Using LC-ωPBE in VASP 6.6.1, I calculate the minimum direct gap of one candidate at a time, looking among 14 crystals of three elements for a value of 6.670 eV within 0.200 eV. I used structures that had already been relaxed with r2SCAN. The mean atomic mass is already known for each candidate, as listed below.

| candidate | mean atomic mass (u) |
|---|---|
| Sr2TeS (R-3m) | 83.72 |
| Mg2TeS (R-3m) | 52.07 |
| ZrSi3C4 (Amm2) | 27.94 |
| Cd2TeS (R3m) | 96.12 |
| Ca2TeS (R-3m) | 59.95 |
| AlBN2 (Pmc2_1) | 16.45 |
| ZnSiP2 (P-4m2) | 38.85 |
| Zn5Te4Se (Cm) | 91.63 |
| LiTlC (half-Heusler) | 74.44 |
| ZnSnP2 (P-4m2) | 61.51 |
| LiGaC (half-Heusler) | 29.56 |
| MgAl2Se4 (I-42m) | 56.31 |
| GaAlN2 (Pmc2_1) | 31.18 |
| TiSi3C4 (Amm2) | 22.52 |

Guide for the choice: in earlier results for crystals of three elements, crystals with a higher mean atomic mass have mostly had a smaller minimum direct gap. The first candidate is LiGaC, and its minimum direct gap comes out as 7.892 eV. That is too high, so I turn to a crystal with a higher mean atomic mass: Mg2TeS, at 52.07 u. It gives 6.550 eV. This crystal meets the target, which ends the search after two runs.